# Crystals that contain carbon: search by density

Among 9 crystals that contain carbon, we look for a density of 9.61 g/cm³, within 0.30 g/cm³. One candidate at a time, LDA calculations in the unnamed plane-wave code give the density.

For each candidate we already know the mean atomic mass, as listed below.

| candidate | mean atomic mass (u) |
|---|---|
| ZrSiC2 (P6_3mc) | 35.8 |
| Ti6BC3 (Amm2) | 33.4 |
| MoC (P6_3mc) | 54.0 |
| Si4Ge3C (P3m1) | 42.8 |
| Nb2CN (R-3m) | 53.0 |
| Hf4CN2 (I4/mmm) | 107.7 |
| LuRu3C (Pm-3m) | 98.0 |
| Mo2GeC (P3m1) | 69.1 |
| Ti3V3C4 (P3m1) | 34.4 |

The choice of candidates follows earlier results for crystals that contain carbon, in which those with a higher mean atomic mass mostly show a higher density. First comes Hf4CN2, with a result of 13.76 g/cm³. The result is too high. Next comes Mo2GeC, whose mean atomic mass is lower at 69.1 u, and it yields 7.96 g/cm³. This is too low, so we move to a crystal with a higher mean atomic mass: LuRu3C, with 98.0 u. It gives 12.23 g/cm³. After three runs, no remaining candidate has a mean atomic mass between 69.1 u and 98.0 u, which is where the results and the search rule put the wanted crystal. The closest result comes from Mo2GeC, with 7.96 g/cm³.